I wanted to find the strain along [1-100] under uniaxial stress at which ZrHf4C4O (R3m) has a density of 11.453 g/cm³, give or take 0.010 g/cm³, and used MACE-MPA-0 in MACE 0.3.16 to get there. Runs are only possible at -0.8, 0, +0.8 and +1.6 %, so I'll stick to those.

At 0 % the first calculation gives 11.521 g/cm³. The result so far is too high, and stretching a crystal usually lowers its density. That points to +0.8 %, and the run there gave 11.473 g/cm³.

Right direction, not far enough. Going on to +1.6 % gives 11.425 g/cm³. I ended up bracketing 11.453 g/cm³ between +0.8 % and +1.6 %. These are adjacent settings and neither gets within the tolerance. Of the two, +0.8 % comes closest at 11.473 g/cm³, and linear interpolation puts the target at about +1.13 %.